Among 13 crystals that contain lutetium, one with a longitudinal speed of sound of 5.2 km/s, within 0.1 km/s, was sought. The longitudinal speed of sound was calculated for one candidate at a time with VASP 6.6.1 at the PBE level.

Values of mean nearest-neighbour distance from earlier calculations are collected below for all candidates.

| candidate | structure | mean nearest-neighbour distance (Å) |
|---|---|---|
| LuS | rock salt | 2.69 |
| LuN | rock salt | 2.38 |
| LuGaO3 | R3c | 2.01 |
| LuAg | CsCl type | 3.08 |
| LuSc2N3 | Immm | 2.27 |
| Na2LaLuO4 | I-4m2 | 2.30 |
| LuY2Ni3Sb3 | P3m1 | 2.72 |
| LuYN2 | P4/mmm | 2.42 |
| Lu2HgS4 | spinel | 2.62 |
| Lu2O3 | P-3m1 | 2.22 |
| Lu2O3 | R-3 | 2.18 |
| LuHS | P4/nmm | 2.44 |
| LuAl2BiO6 | R3 | 1.99 |

Among crystals that contain lutetium, a larger mean nearest-neighbour distance has mostly been found together with a lower longitudinal speed of sound in earlier results. The choice of the next candidate is guided by this.

LuAl2BiO6 was calculated first, yielding a longitudinal speed of sound of 5.7 km/s. The value exceeds the target. Accordingly, Lu2O3 (R-3), whose mean nearest-neighbour distance is larger at 2.18 Å, was calculated next and yielded 5.0 km/s. The value falls short of the target. Accordingly, LuGaO3, whose mean nearest-neighbour distance is smaller at 2.01 Å, was calculated next and yielded 5.2 km/s. This crystal is therefore the one that was sought, and the search is ended.